Finding the biaxial strain in the (11-20) plane that gives TiSi4C5 (R3m) a chosen minimum direct gap

For TiSi4C5 (R3m), the minimum direct gap should reach 1.424 eV, within 0.007 eV. The biaxial strain in the (11-20) plane needed is found with PBE in Quantum ESPRESSO 7.5. Calculations are available only at -2.4, -1.2, 0, +1.2 and +2.4 %.

A first run at 0 % yields 1.446 eV. The value is too high. With one run the direction is unknown, so a second is made at -2.4 %, giving 1.498 eV. A linear estimate from the last two runs puts the target near +1.0 %. The closest available setting is +1.2 %, which gives 1.411 eV. No setting meets the target of 1.424 eV. It lies between the results for 0 % and +1.2 %, and the closer of these is +1.2 % with 1.411 eV. Linear interpolation places the target near +0.8 %.